To find a crystal with a c-axis product of resistivity and mean free path of 10.4 ×10⁻¹⁶ Ω m², within 1.0 ×10⁻¹⁶ Ω m², candidates from a set of 10 crystals that contain lithium are calculated one by one. The calculations use PBEsol in Quantum ESPRESSO 7.5. The following table collects the volume per atom of the candidates, as found in earlier calculations.

| candidate | structure | volume per atom (Å³) |
|---|---|---|
| LiTi2 | I4/mmm | 17.8 |
| LiPt | WC type | 13.4 |
| Li3In2 | R-3m | 18.5 |
| LiTiS2 | P-3m1 | 15.2 |
| LiPd | WC type | 13.5 |
| LiBi | P4/mmm | 23.1 |
| CaLi | CsCl type | 30.6 |
| Li3Ga2 | R-3m | 14.7 |
| Li3Al2 | R-3m | 15.9 |
| Li2PdH2 | I4/mmm | 9.6 |

Within crystals that contain lithium, previous results show an opposite trend between the two properties: as the volume per atom increases, the c-axis product of resistivity and mean free path mostly decreases. The next candidate is chosen with this in mind. The search begins with Li2PdH2, which gives 289.7 ×10⁻¹⁶ Ω m². That is above the target. The next candidate therefore has a larger volume per atom: CaLi, at 30.6 Å³, which gives 11.0 ×10⁻¹⁶ Ω m². With this result the search is complete. It took two runs in total.